Target: a strain normal to the plane of -1.190 % for Ta3Al3N8 (Pm), with a tolerance of 0.200 %. We vary the biaxial strain in the (001) plane and calculate each case with MACE-MPA-0 in MACE. The available runs are at -1.5, -0.75, +0.75 and +1.5 % only.

At +1.5 % the result is -1.482 %. So far the result is too low. The physics helps here: a crystal that is stretched in a plane usually gets thinner across it. Following that, we run -0.75 % and obtain 0.606 %. With the target between -0.75 % and +1.5 %, we pick +0.75 % in the middle range and get -0.721 %. +0.75 % and +1.5 % are neighbouring settings, and the target of -1.190 % lies between their results. Neither result is within the tolerance, though. The closer one is +1.5 %, at -1.482 %. A straight line between the two results reaches -1.190 % at about +1.21 %.